Using LAK in VASP 6.6.1, candidates from 13 crystals that contain hafnium are calculated one after the other until one has a band gap within 0.20 eV of 3.38 eV. The geometries used here come from an earlier relaxation with PBEsol.

Known mean atomic mass for all candidates:

| candidate | structure | mean atomic mass (u) |
|---|---|---|
| CaHfMoO6 | P312 | 45.61 |
| Sc2Hf2CuAg3 | I4mm | 104.26 |
| HfSi2N4 | P2_1/m | 41.53 |
| Hf2N | rutile | 123.66 |
| Hf3SiO8 | Immm | 57.63 |
| ZrHfSi2O8 | I-4 | 37.82 |
| HfTiW2Mo2 | Imm2 | 130.99 |
| Y2HfGeO7 | Cm | 49.18 |
| Zr3HfO8 | P-4m2 | 48.35 |
| HfNbN2 | P4/mmm | 74.85 |
| HfTi2Si3 | Cmmm | 59.75 |
| BaCaHfSnO6 | F-43m | 57.06 |
| Sr2HfTiO6 | P4mm | 49.76 |

Among crystals that contain hafnium, a higher mean atomic mass has mostly gone with a smaller band gap in earlier results, so the choice is made with that in mind.

A first calculation on HfTiW2Mo2 returns 0.00 eV.

Too low. Next is HfNbN2, which has a lower mean atomic mass (74.85 u), giving 0.00 eV.

Below target, so the next pick is ZrHfSi2O8, whose mean atomic mass, 37.82 u, is lower. Result: 5.02 eV.

A linear estimate from the last two results places the target near a mean atomic mass of 49.92 u. The closest remaining candidate is Sr2HfTiO6 (49.76 u), which gives 3.33 eV.

Close enough to 3.38 eV. This crystal is the one, found after four runs.